### Finding the share of Sb replaced by As that gives ScSbTe2Se (single layer) a chosen lattice parameter a

We want to find the share of Sb replaced by As at which ScSbTe2Se (single layer) has a lattice parameter a of 4.0721 Å, give or take 0.0009 Å. To find it, we run PET-MAD-S 1.6 calculations in UPET 0.3.1. The available settings are limited to 0, 33.3, 66.7 and 100 %.

Starting at 33.3 %, the result is 4.0747 Å. Too high so far. To see which way the value moves, we make a second run at 0 %, which gives 4.0967 Å. The change took us further from the target, so the next setting is 66.7 %, on the opposite side. It yields 4.0724 Å. The result falls within the tolerance, so the search is finished after three runs.

To close this part, the table below shows each of the runs in turn, in the order they were made.

| share replaced (%) | a (Å) |
|---|---|
| 33.3 | 4.0747 |
| 0 | 4.0967 |
| 66.7 | 4.0724 |